Calculations with WC in GPAW 26.7.0 were run to find the pressure that brings the volume per atom of GaCo (CsCl type) to 11.15 Å³, within 0.05 Å³. Only the following settings are available for the runs: 0, 5, 10, 15 and 20 GPa.

A first run at 5 GPa results in 11.40 Å³.

So far the value is too high. Since pressure lowers the volume per atom, the next setting lies on the side that corrects this, and 10 GPa gives 11.17 Å³.

The target of 11.15 Å³ is met within the tolerance, and no further runs are needed.